We wish to know the biaxial strain in the (0001) plane at which the in-plane stress of SnPbSeS (R3m) comes to −1.248 GPa, give or take 0.100 GPa. Calculations with PBE+SOC, carried out in VASP, will settle the question. It should be borne in mind that the computations are limited to -1.6, -0.8, +0.8 and +1.6 %.

We begin at +1.6 % and obtain 1.136 GPa. It is known that more stretching needs more tensile stress. With the present result too high, that points us towards +0.8 %, and the calculation there gives 0.567 GPa.

A straight line through the last two runs reaches the target at about −1.75 %. The nearest available setting is −1.6 %, which gives −1.218 GPa. This is within the tolerance, so the search stops here.